The task is to find the pressure at which ScSb (rock salt) has a density of 6.06 g/cm³, within 0.02 g/cm³, using LDA in Quantum ESPRESSO. Calculations are available only at the following settings: 0, 1.5, 3 and 6 GPa.

A first run is made at 1.5 GPa. It gives 5.97 g/cm³. Because pressure raises the density and the value so far is too low, 6 GPa is the setting to try next. It gives 6.26 g/cm³. A linear estimate from the last two runs points to about 2.9 GPa. The closest setting available is 3 GPa, which gives 6.07 g/cm³. The value falls inside the tolerance around the target, 6.06 g/cm³, and the search ends.